Density of states near the Fermi level of In4SbAs2P (Cmmm) as a function of share of In replaced by Al

Task: find the share of In replaced by Al at which In4SbAs2P (Cmmm) has a density of states near the Fermi level of 0.46 states/eV per atom, within 0.01 states/eV per atom. The runs use PBEsol in the unnamed code. The available settings are 0, 25, 50, 75 and 100 %, and no others.

We begin at 0 % and get 0.49 states/eV per atom.

The first value was too high, and it came from an end setting. Only one direction is open. The next run uses 25 % and gives 0.46 states/eV per atom.

0.46 states/eV per atom at 25 % meets the target. Done after two runs.